### Target volume per atom for Hg2SeS (Cm) and the biaxial strain in the (001) plane that yields it

This entry searches for the biaxial strain in the (001) plane at which Hg2SeS (Cm) has a volume per atom of 26.32 Å³, within 0.05 Å³. All runs use LDA in CP2K 2026.2. Runs are available only at -1.2, 0, +1.2 and +2.4 %.

At 0 %, the first run gives 26.41 Å³. Current value: too high. It is known that stretching a crystal usually gives it more volume. That points to -1.2 %, which gives 26.18 Å³. Result: no setting found. The target, 26.32 Å³, sits between the values for the neighbouring settings -1.2 % and 0 %. 0 % is nearest with 26.41 Å³. A linear estimate places 26.32 Å³ at about -0.5 %.